### Adjustment of the density of CrO (P4_2/mmc) by variation of the biaxial strain in the (001) plane

It is to be determined at which biaxial strain in the (001) plane a density of 4.85 g/cm³ ± 0.01 g/cm³ is obtained for CrO (P4_2/mmc). SCAN calculations are run in VASP 6.6.1 for this. Only the settings -1.6, -0.8, 0, +0.8 and +1.6 % can be used for the runs.

At −0.8 %, a value of 4.96 g/cm³ is found in the first run.

Because stretching a crystal usually lowers its density, a value that is too high indicates on which side the next setting should lie. The setting +0.8 % was taken and yielded 4.86 g/cm³. The target of 4.85 g/cm³ is reached within the tolerance. No further settings were tried.